At what pressure does FeReAs (P-62m) reach a volume per atom of 13.33 Å³, to within 0.02 Å³? I run MACE-MPA-0 calculations in MACE to answer that. The available runs cover 0, 2.5, 5, 7.5 and 10 GPa, with nothing in between.

My first run is at 0 GPa. It gives 13.44 Å³. At this point the result is too high, and pressure lowers the volume per atom. That points to 2.5 GPa, and the run there gives 13.33 Å³. This meets the target 13.33 Å³ within the tolerance, so no further runs are needed.